The task: find the biaxial strain in the (10-10) plane at which the in-plane stress of Mg3As2 (P-3m1) comes to 1.3 GPa, within 0.2 GPa. The runs use PBEsol in VASP 6.6.1. The choice of settings is fixed. Calculations can be done at -2, -1, +1 and +2 %, and at no other values.

Run one is at −2 %. It yields −1.9 GPa. Here the result is too low. It is known that more stretching needs more tensile stress. Following this, we try +1 %. It yields 0.8 GPa. By a straight line through the last two points, the target lies at about +1.6 %. The run at +2 %, the nearest setting, gives 1.6 GPa. So no available setting works. The neighbours +1 % and +2 % bracket 1.3 GPa, but both results fall outside the tolerance. +2 % is closest, with 1.6 GPa. A straight line through the two results meets the target at roughly +1.6 %.